# Ba2TiSnO6 (P4/mmm): the biaxial strain in the (001) plane required for a given mean nearest-neighbour distance

For Ba2TiSnO6 (P4/mmm), the biaxial strain in the (001) plane was sought at which the mean nearest-neighbour distance equals 2.204 Å, within 0.002 Å. The answer was obtained from PBE calculations in VASP 6.6.1. The answer has to be looked for among -1.6, -0.8, 0, +0.8 and +1.6 %, since runs are possible at these settings only.

The search was started at 0 %, where 2.197 Å was obtained. So far the value is too low. The next setting, +0.8 %, was picked on the side indicated by the fact that stretching a crystal usually moves its atoms apart, and it gave 2.204 Å. This agrees with the target of 2.204 Å within the tolerance. In total, two runs were made.